The task is to find, among 16 crystals that contain gallium, one with an elastic constant C13 of 57 GPa to within 4 GPa. Candidates are calculated one by one with PET-MAD-S 1.6 in UPET 0.3.1. For each candidate, the formation energy has already been calculated. The values are as follows.

```
candidate          formation energy (eV/atom)
La2ZnGaAg4 (R-3m)                       -0.24
Ga5AsN4 (I-4m2)                         -0.45
Al2GaP2N (P3m1)                         -0.58
YAl2Ga3N6 (P3m1)                        -1.05
YGa5N6 (P3m1)                           -0.74
AlGa3Sb2P2 (P3m1)                       -0.34
Ga2AsP (P3m1)                           -0.47
Sc3AlGa2N6 (P3m1)                       -1.39
YScGa2N4 (R-3m)                         -1.07
Zn2Ga5Ge (P3m1)                          0.09
Al2GaAs3 (P3m1)                         -0.56
Ga2PN (P-4m2)                           -0.39
Ga4SbAs2P (R3m)                         -0.37
RbGaCuAs2 (P-4m2)                       -0.27
Ga2InAsP2 (I-4m2)                       -0.43
Al3Ga4InSb8 (R3m)                       -0.24
```

The choice is guided by earlier results for crystals that contain gallium, in which a higher formation energy is mostly accompanied by a lower elastic constant C13.

The first candidate is Ga2PN, with an elastic constant C13 of 92 GPa. The value lies above the target, so Zn2Ga5Ge, whose formation energy of 0.09 eV/atom is higher, is calculated next, giving 44 GPa. With the result below the target, La2ZnGaAg4 follows, having a formation energy of -0.24 eV/atom, which is lower. Its result is 60 GPa. As the value meets the target of 57 GPa within the tolerance, the search ends with this crystal.